Aim: find the share of Bi replaced by Sc at which Bi2SeO2 (I4/mmm) has a volume per atom of 16.59 Å³, within 0.10 Å³, using PBEsol in GPAW. The only available settings are 0, 25, 50 and 75 %.

Starting at 25 % gives 17.37 Å³.

The result is too high. To find the direction, a second run is made at 50 %, which gives 16.59 Å³.

That is close enough to the target of 16.59 Å³, and the search stops after two runs.